Which of 15 crystals of three elements has a formation energy of −1.89 eV/atom, within 0.10 eV/atom? We calculated the formation energy one candidate at a time with r2SCAN in VASP. Earlier calculations provide the mean nearest-neighbour distance for the candidates, as summarised in the table.

```
candidate,structure,mean nearest-neighbour distance (Å)
AlIn4P5,I-4m2,2.503
Hf2CN,C2/m,2.271
Hf2Ru3N5,I4/mmm,2.143
HfTi3N4,I4/mmm,2.151
LaLuO3,Pnma,2.243
ZrSi3O8,P-4m2,1.639
Hf2PbC,P6_3/mmc,2.491
TaPt2Si3,Pmc2_1,2.456
In5Sb3P2,Imm2,2.649
VSiO4,I4_1md,1.778
NbWSi4,Amm2,2.590
HfTi3O8,Pmmm,1.970
MgSc2O4,R3m,2.019
In12FeOs3,Amm2,2.651
Ta5WN3,Cm,2.126
```

For crystals of three elements, earlier results show a higher formation energy mostly where the mean nearest-neighbour distance is larger, so this trend guides the search.

For NbWSi4, the first candidate, the formation energy is −0.11 eV/atom. Since the result is too high, we chose HfTi3N4, whose mean nearest-neighbour distance is smaller at 2.151 Å, and obtained −1.96 eV/atom. The result falls within the tolerance, so this is the crystal the search was looking for.